**Matching a required minimum direct gap among crystals that contain iodine**

Among 13 crystals that contain iodine, one with a minimum direct gap of 2.29 eV to within 0.10 eV is sought. Each candidate in turn is calculated with PBEsol in FLEUR. All structures used here had first been relaxed with r2SCAN. The search can draw on the mean atomic mass of each candidate, already known and given in the table below.

```
candidate         mean atomic mass (u)
Rb2PtI6 (Fm-3m)                  125.3
Na2PtI6 (Fm-3m)                  111.4
CsICl2 (R-3m)                     82.7
Cs2PtI6 (Fm-3m)                  135.8
Li3ICl2 (I4/mmm)                  36.4
AgI (rock salt)                  117.4
CsGeI2Br (Pmmm)                  107.8
CsPbI2Br (Pmmm)                  134.8
LaI3 (Fm-3m)                     129.9
RbI (rock salt)                  106.2
K2PtI6 (Fm-3m)                   115.0
Ca3H2I4 (I4/mmm)                  70.0
TlI (Cmcm)                       165.6
```

The choice of candidates rests on earlier results for crystals that contain iodine: in these, a higher mean atomic mass usually comes with a smaller minimum direct gap.

For LaI3, the first candidate, the calculated minimum direct gap is 1.30 eV. The result is too low. The next candidate therefore has a lower mean atomic mass: RbI, at 106.2 u, which gives 3.71 eV. By a linear estimate, a mean atomic mass of about 120.2 u should meet the target. Among the remaining crystals, AgI lies nearest with 117.4 u. Its result is 2.20 eV. This crystal is therefore the one sought, and the search ends.